### Matching a wanted formation energy within a set of crystals of three elements

Among 13 crystals of three elements, a crystal with a formation energy of -0.920 eV/atom, within 0.050 eV/atom, is sought. The candidates are calculated individually with MS-PBEl in VASP.

Known values of mean atomic mass for the candidates are listed in the following table.

| candidate | structure | mean atomic mass (u) |
|---|---|---|
| MgZn4O5 | I-4m2 | 37 |
| In4NiPd | P4/mmm | 104 |
| Ta2WB6 | R-3m | 68 |
| Nb2GaC | R-3m | 67 |
| In7Au4Sn | P-43m | 143 |
| NbVN2 | P3m1 | 43 |
| TiTaAl6 | P4/mmm | 49 |
| ZrTiN2 | P-6m2 | 42 |
| Ti2TaSi2 | P4/mbm | 67 |
| Al4Sb3As | Amm2 | 69 |
| MgCdS2 | P4/mmm | 50 |
| NaScS2 | R-3m | 33 |
| RuWN2 | P3m1 | 78 |

Among crystals of three elements, a higher mean atomic mass has in earlier results mostly gone together with a higher formation energy. The search makes use of this tendency. For the first candidate, Ti2TaSi2, the formation energy comes out as -0.713 eV/atom. The result is too high, so a crystal with a lower mean atomic mass is taken next: MgCdS2, with a mean atomic mass of 50 u. It gives -0.936 eV/atom. This candidate satisfies the target within the tolerance, which completes the search after two runs.